### Matching a target bulk modulus within crystals that contain silicon

Among 11 crystals that contain silicon, I look for one whose bulk modulus is 85.2 GPa within 6.0 GPa. Each candidate gets its own PET-OMAD-S calculation in UPET 0.3.1.

I list below the known volume per atom of the candidates, as obtained in earlier calculations.

| candidate | structure | volume per atom (Å³) |
|---|---|---|
| Si4Ge2C | Cm | 17.4 |
| HfSi2Ge2SnN8 | P1 | 11.7 |
| Si11Ge | Pmm2 | 20.2 |
| ZrWSi2Ge2 | Amm2 | 15.4 |
| Hf2Ru3MoSi3 | Amm2 | 14.8 |
| LaMg3Si2 | P6/mmm | 21.5 |
| ZnHgSiSe2S2 | C2 | 22.6 |
| TiRu2Si | P4/mmm | 13.1 |
| TaSi3Ge3C | P3m1 | 18.5 |
| Si4GeSn3 | Pm-3m | 20.7 |
| SiGe2Pb | Pmn2_1 | 25.8 |

In earlier results for crystals that contain silicon, the bulk modulus mostly went down when the volume per atom went up. This guides the search. For TaSi3Ge3C, the first candidate, the bulk modulus comes out as 100.8 GPa. The result is above the target. Next is Si11Ge, with a larger volume per atom of 20.2 Å³, which gives 86.0 GPa. That matches the target of 85.2 GPa within the tolerance, and I stop after two runs.